From 14 crystals that contain niobium, a crystal with a bulk modulus of 115 GPa, within 8 GPa, was sought. Each candidate was calculated individually with PET-MAD-S 1.6 in UPET.

The table below gives the formation energy for each candidate, as obtained in previous calculations.

| candidate | structure | formation energy (eV/atom) |
|---|---|---|
| TaNb3As3P | P1 | −0.82 |
| Zr3HfNbC3N2 | Imm2 | −1.38 |
| ZrHfNbN3 | P3m1 | −1.68 |
| K6NbAsSe8 | R3 | −1.16 |
| Nb3W | Fm-3m | −0.01 |
| ZrTaNb4N6 | Cm | −1.42 |
| Zr2TaNbN4 | P-6m2 | −1.65 |
| Nb2VCN2 | P3m1 | −1.03 |
| NbRe3Te4S4 | R3m | −0.59 |
| NbS | NiAs type | −1.10 |
| Hf3Nb5C8 | Amm2 | −0.87 |
| Nb2WMo | Cmm2 | −0.03 |
| Ta2Nb2P3N | C2 | −0.91 |
| TaNb5 | P2/m | 0.00 |

For crystals that contain niobium, previous results indicated that a higher formation energy was mostly accompanied by a lower bulk modulus. This trend was used to choose the next candidate. The search began with Hf3Nb5C8, which gave 264 GPa. As the last result was too high, the search moved to a higher formation energy and took TaNb5 (0.00 eV/atom), giving 110 GPa. This matched the target of 115 GPa within the tolerance, so this crystal was the one being looked for.